Here we search for the biaxial strain in the (001) plane that gives Al3GaSb2As2 (Fmm2) a volume per atom of 26.71 Å³, within 0.05 Å³. Each run is a calculation with PBE in VASP 6.6.1. We can only run the calculations at the following settings: -0.8, 0, +0.8 and +1.6 %. Values in between are not available.

The calculation at +1.6 % comes first and gives 27.25 Å³. So far the value is too high. Here some physics helps: stretching a crystal usually gives it more volume. Following that, we try 0 % and get 26.79 Å³.

The last step went the right way but not far enough, so we go further, to -0.8 %. This gives 26.56 Å³. The settings -0.8 % and 0 % are neighbours, and the target of 26.71 Å³ lies between their results, but neither result is within the tolerance. The closest is 0 %, with 26.79 Å³. A straight line between the two results reaches the target at about -0.28 %.